Uniaxial stress of BaZrO3 (cubic perovskite) as a function of strain along [111] under uniaxial stress

At which strain along [111] under uniaxial stress does the uniaxial stress of BaZrO3 (cubic perovskite) reach 5.118 GPa, within 0.500 GPa? Calculations with revPBE in SIESTA 5.4.2 answer this question. Only the following settings are available for the runs: -2.4, -1.2, +1.2 and +2.4 %.

At −1.2 %, the first run gives −2.580 GPa. It is known that more stretching needs more tensile stress. As the current value is too low, the next setting is +1.2 %, and it gives 2.522 GPa.

From a linear estimate through the last two runs, the target lies at about +2.4 %. The closest setting, +2.4 %, gives 4.985 GPa. That is close enough to 5.118 GPa, so the search stops after three runs.